**Setting the volume per atom of SiO2 (Pna2_1) by variation of strain along [001] under uniaxial stress**

Target: volume per atom of SiO2 (Pna2_1) equal to 14.735 Å³, within 0.020 Å³. The strain along [001] under uniaxial stress needed is found from PBE+D3(BJ) calculations in VASP. No settings other than 0, +1.2, +2.4 and +3.6 % can be run.

Run 1, at 0 %: 14.409 Å³. Because stretching a crystal usually gives it more volume, and the value obtained so far is too low, the search was moved to +1.2 %. This run gave 14.570 Å³. The last two runs, joined by a straight line, put the target near +2.4 %. At +2.4 %, the nearest available setting, 14.722 Å³ is obtained. This meets the target of 14.735 Å³ within the tolerance. No further runs were made.